Finding the biaxial strain in the (11-20) plane at which MgZn4CdS6 (R3m) reaches a target in-plane stress

Calculations with LDA in CP2K 2026.2 were used to determine the biaxial strain in the (11-20) plane at which MgZn4CdS6 (R3m) attains an in-plane stress of −0.903 GPa, within 0.100 GPa. Within this study, runs can be made at -1, -0.5, +0.5 and +1 % and at no other setting.

The first run, at +1 %, gives 1.277 GPa. At this stage the result was too high. It is known that more stretching needs more tensile stress, so −0.5 % was chosen next, giving −0.625 GPa.

Moving further in the same direction, to −1 %, yields −1.245 GPa. Between the adjacent settings −1 % and −0.5 % the result passes through the target of −0.903 GPa, yet neither falls within the tolerance. −0.5 % gives the nearest value, −0.625 GPa. Interpolating linearly, the target would be met at about −0.72 %.